For CsPbCl3 (cubic perovskite), the aim is a band gap of 1.79 eV, within 0.01 eV. The question is what strain along [110] under uniaxial stress gets there, and PBEsol calculations in VASP 6.6.1 answer it. Runs are possible at 0, +1, +2 and +3 %, and at no other settings.

Starting at 0 %, the calculation gives 1.84 eV.

With the first run at a limit of the range and its value too high, the remaining candidates all lie on one side. Trying +2 % next gives 1.79 eV.

That is within the tolerance, so the search ends after two runs.